### Screening crystals that contain aluminium by shear modulus

The search asks which of 12 crystals that contain aluminium has a shear modulus of 26.00 GPa, within 2.00 GPa. The shear modulus is calculated with PET-OMat-S in UPET 0.3.1, one candidate at a time. For each candidate, the mean nearest-neighbour distance is already available from earlier calculations and is collected in the table that follows.

| candidate | mean nearest-neighbour distance (Å) |
|---|---|
| Y6ScAlN8 (C2/m) | 2.357 |
| Al5Sb2As2P (R3m) | 2.508 |
| Al4CuAg (Cmmm) | 2.557 |
| AlRh (NiAs type) | 2.585 |
| Al2GaSb3 (Imm2) | 2.694 |
| ThAl (Cmcm) | 2.923 |
| TaMnAl10 (P312) | 2.719 |
| Al2Cu2Pt (C2/m) | 2.566 |
| TaAl10Fe (P312) | 2.719 |
| Al2BiSb (Pm) | 2.721 |
| Al5NiCu (R3m) | 2.609 |
| Al8CoCuRu2 (P4/mmm) | 2.483 |

Since earlier results for crystals that contain aluminium show that those with a larger mean nearest-neighbour distance mostly have a lower shear modulus, the mean nearest-neighbour distance served as a guide in choosing the next candidate. A first calculation, for Y6ScAlN8, returns 104.08 GPa. The result is too high. A crystal with a larger mean nearest-neighbour distance is chosen next, namely Al2BiSb, with 2.721 Å, and the calculation gives 25.35 GPa. This crystal is therefore the one the search was looking for, found after two runs.